The effective hole mass across crystals of space group P-3m1 and the search for a target value

Among 11 crystals of space group P-3m1, we look for an effective hole mass of 0.459 mₑ, within 0.070 mₑ, and run r2SCAN in VASP 6.6.1 on one candidate at a time.

The following table collects the minimum direct gap of the candidates, taken from earlier calculations.

| candidate | minimum direct gap (eV) |
|---|---|
| CaMg2Sb2 | 2.0 |
| BaHfAs2O8 | 4.7 |
| LaLuSc2O6 | 3.5 |
| BeAl2C2 | 3.4 |
| CaMg2As2 | 2.3 |
| BaMg2Sb2 | 1.9 |
| LaYAl2O6 | 4.4 |
| Hf2GeO6 | 2.8 |
| KTlBr2 | 3.7 |
| CdPb2Te3 | 1.2 |
| SrMg2Sb2 | 2.1 |

Earlier work on crystals of space group P-3m1 shows the effective hole mass mostly rising together with the minimum direct gap, so candidates with a larger minimum direct gap are expected to have a larger effective hole mass. The first candidate is CaMg2As2, and its effective hole mass comes out as 0.285 mₑ. The value falls short, so we move to BeAl2C2, with a larger minimum direct gap of 3.4 eV. It returns 0.498 mₑ. That meets the target of 0.459 mₑ: BeAl2C2 gives 0.498 mₑ, after two runs in total.